Finding the biaxial strain in the (001) plane at which Hf3CoNiSi3 (Amm2) reaches a given density

Problem: find the biaxial strain in the (001) plane for which the density of Hf3CoNiSi3 (Amm2) equals 10.07 g/cm³ within a tolerance of 0.01 g/cm³. Calculations use SevenNet-0 in SevenNet. Consider only -1.6, -0.8, 0, +0.8 and +1.6 %, since runs at any other setting are not possible here.

A first calculation at 0 % gives 10.02 g/cm³. With the value too low, the next setting is chosen on the side indicated by the fact that stretching a crystal usually lowers its density. This is -0.8 %, and the result is 10.06 g/cm³. This meets the target of 10.07 g/cm³ within the tolerance. The search ends after two runs.